At which biaxial strain in the (10-10) plane does the minimum optical phonon frequency of BaSi2 (CdI2 type) come to 138 cm⁻¹, within 1 cm⁻¹? To answer this, PBEsol calculations are run in SIESTA at several settings. Calculations are possible at -1.5, -0.75, 0, +0.75 and +1.5 %. Settings in between these values are not covered.

At 0 %, the first calculation gives 144 cm⁻¹.

This is above the target, and a single run does not show which way to move, so a second run is made at +1.5 %. It gives 138 cm⁻¹.

This result is within the tolerance, so the search ends here.